The task is to find which of 12 crystals of space group R-3c has a minimum direct gap of 5.517 eV, within 0.200 eV. For this, the minimum direct gap of one candidate after another is calculated with HSE06@PBE, using GPAW. A different method, r2SCAN, had been used to relax the crystal structures before these calculations were made. The table below gives the known mean atomic mass of all candidates.

| candidate | mean atomic mass (u) |
|---|---|
| LiTaO3 | 47 |
| SrCO3 | 30 |
| CaGeO3 | 32 |
| MgCO3 | 17 |
| NaBiO3 | 56 |
| AgNO3 | 34 |
| CdCS3 | 44 |
| Ca4PdO6 | 33 |
| CaCO3 | 20 |
| InBO3 | 35 |
| ZnCS3 | 35 |
| InF3 | 43 |

The choice of candidates can be guided by earlier results for crystals of space group R-3c. In those, the minimum direct gap was mostly smaller when the mean atomic mass was higher.

First, AgNO3 is calculated, and a value of 3.496 eV is found. The result lies below the target. For this reason CaCO3 is taken next, as its mean atomic mass is lower (20 u). A value of 7.397 eV is obtained. A straight line through the last two results puts the target at a mean atomic mass of about 27 u. Of the remaining candidates, SrCO3 comes nearest, with 30 u, and gives 6.702 eV. The result lies above the target. For this reason Ca4PdO6 is taken next, as its mean atomic mass is higher (33 u). A value of 3.579 eV is obtained. By a linear estimate through the last two points, a mean atomic mass of about 31 u would be needed. Of the candidates not yet calculated, CaGeO3 comes nearest, at 32 u, and its result is 4.667 eV. Here a search is seen to end without a result. The guiding rule and the values obtained so far suggest that the wanted mean atomic mass lies between 30 u and 32 u. However, no remaining candidate has a mean atomic mass in this window, so no further run is made. The closest value, 4.667 eV, belongs to CaGeO3.